## Finding the biaxial strain in the (001) plane that gives TiTaNbC3 (I4mm) the volume per atom I want

Which biaxial strain in the (001) plane brings the volume per atom of TiTaNbC3 (I4mm) to 10.29 Å³, within 0.03 Å³, can be answered with LDA calculations in VASP, and that is what was done here. The calculations can only be done at -1.6, -0.8, 0, +0.8 and +1.6 %, not at values in between.

The first run, at 0 %, gives 10.51 Å³. At this point the result is too high. We know that stretching a crystal usually gives it more volume, so the search moves to −1.6 %, and that run gives 10.24 Å³.

The target lies between the results at −1.6 % and 0 %, so the next run is at −0.8 %, in between, and it gives 10.37 Å³. Since −1.6 % and −0.8 % are neighbours and their results fall on either side of 10.29 Å³, there is no setting left between them to try. Neither is within the tolerance, so the best we can report is −1.6 % with 10.24 Å³, along with a linear estimate of about −1.29 % for where the target would be reached.